Using the unnamed code with PBEsol, we calculate the formation energy of 9 crystals of space group I-42m one by one until one comes to −0.82 eV/atom, within 0.03 eV/atom. We start from the mean atomic mass of each candidate, already available and shown below.

| candidate | mean atomic mass (u) |
|---|---|
| Cu2AgPSe4 | 72.7 |
| In4Sb3As | 112.4 |
| Zn2AlAuTe4 | 108.1 |
| CdCu2SiTe4 | 97.2 |
| LaYGa2O6 | 46.3 |
| CdAg2SiTe4 | 108.3 |
| Cr3P | 46.7 |
| Mg2ZnCdSe4 | 67.8 |
| Zn2GaAgTe4 | 102.3 |

Candidates are chosen using a trend seen in earlier results for crystals of space group I-42m. Those with a higher mean atomic mass mostly show a higher formation energy. First, Cu2AgPSe4: the result is −0.12 eV/atom. Since the value is above the target, we turn to Cr3P, with a lower mean atomic mass of 46.7 u. It returns −0.41 eV/atom. Too high. The next choice is LaYGa2O6, whose mean atomic mass of 46.3 u is lower, and its result is −2.73 eV/atom. The search ends without a match. From the results so far and the rule that guided the search, the wanted crystal should have a mean atomic mass between 46.3 u and 46.7 u, but none of the untried candidates lies in that range. The closest result was that of Cr3P, at −0.41 eV/atom.